**Which pressure gives MgAlGaSe4 (I-4) the lattice parameter a we want?**

Calculations with AM05, run in VASP, are used here to find the pressure that brings the lattice parameter a of MgAlGaSe4 (I-4) to 5.7609 Å within 0.0100 Å. Here the choice is restricted: a run can be set up at 0, 1, 2 and 4 GPa, but nowhere else.

Starting at 4 GPa, the calculation gives 5.5379 Å.

The result so far is too low, and physics points the way: pressure usually shortens the lattice parameters. Moving accordingly to 1 GPa gives 5.7006 Å.

A linear estimate puts the target at about −0.1 GPa. With 0 GPa as the closest available setting, the calculation returns 5.7660 Å.

Close enough: the search is complete.

Laid out in order, the runs described above look like this.

```
pressure (GPa)   a (Å)
4               5.5379
1               5.7006
0               5.7660
```